### Finding a crystal with a set band gap among crystals that contain yttrium

Target: a band gap of 4.2 eV, within 0.1 eV. Candidates: 12 crystals that contain yttrium. Each is calculated in turn with r2SCAN in the unnamed code.

The following table gives the formation energy of the candidates. These values come from earlier calculations.

| candidate | formation energy (eV/atom) |
|---|---|
| Ba2YNbO6 (P4/mmm) | −3.265 |
| YInAsN (P3m1) | −0.925 |
| Y3Zn2Cu (P4/mmm) | −0.345 |
| YSc2Al2N5 (R-3m) | −1.691 |
| Y2Si2Se7 (C2/m) | −1.080 |
| Y2Ga8Cu (P4/mmm) | −0.416 |
| Y2ScCu2AgO6 (C2) | −2.540 |
| Y2Sc4As3Te3 (P-1) | −1.598 |
| YSc3BN5 (R3m) | −1.278 |
| Y5Si3Ge (P6_3/mcm) | −0.760 |
| YAuO2 (P6_3/mmc) | −2.453 |
| LaYAl2O6 (P-3m1) | −3.409 |

Earlier results for crystals that contain yttrium show a trend. Those with a higher formation energy mostly have a smaller band gap. This guides the choice of candidates.

The search starts with Y2ScCu2AgO6. The calculated band gap is 2.7 eV. The result falls short. The search moves to a lower formation energy. The candidate is LaYAl2O6, at −3.409 eV/atom. The result is 4.2 eV. LaYAl2O6 gives 4.2 eV. This is close enough to 4.2 eV. In total, two runs were made.